Among 14 crystals that contain manganese, we look for one with a degree of spin polarisation near the Fermi level within 2 % of 56 %. Calculations with r2SCAN+rVV10 in the unnamed code are run for one candidate at a time.

We already know the mean atomic mass of each candidate. The values are these:

```json
[
  {"candidate": "MnNi2Sn (Heusler)", "mean atomic mass (u)": 72.76},
  {"candidate": "MnFe7 (Fm-3m)", "mean atomic mass (u)": 55.73},
  {"candidate": "MnFe3Co2Pt2 (Pmmm)", "mean atomic mass (u)": 91.31},
  {"candidate": "Mn3Zn2Cr3C2 (P-4m2)", "mean atomic mass (u)": 47.56},
  {"candidate": "TiMnRh2 (Heusler)", "mean atomic mass (u)": 77.16},
  {"candidate": "MnAl (P4/mmm)", "mean atomic mass (u)": 40.96},
  {"candidate": "MnFe4Co3 (Im-3m)", "mean atomic mass (u)": 56.89},
  {"candidate": "MnRh2Sn (Heusler)", "mean atomic mass (u)": 94.87},
  {"candidate": "MnCo5Ni2 (I4/mmm)", "mean atomic mass (u)": 58.37},
  {"candidate": "MnCo5Pt2 (I4/mmm)", "mean atomic mass (u)": 92.47},
  {"candidate": "Mn3Zn2Cr3C2 (P4mm)", "mean atomic mass (u)": 47.56},
  {"candidate": "MnFe3Ni2Pt2 (Pmmm)", "mean atomic mass (u)": 91.25},
  {"candidate": "Mn2N (P-31m)", "mean atomic mass (u)": 41.29},
  {"candidate": "MnB (I4_1/amd)", "mean atomic mass (u)": 32.87}
]
```

In crystals that contain manganese, as earlier results show, the degree of spin polarisation near the Fermi level is mostly higher where the mean atomic mass is higher. This points to which candidate to take. First, MnRh2Sn is calculated. The result is 59 %. This is too high, so the next candidate should have a lower mean atomic mass: MnFe3Co2Pt2, with 91.31 u. It gives 56 %. Its value matches the target of 56 % within the tolerance, and the search stops after two runs.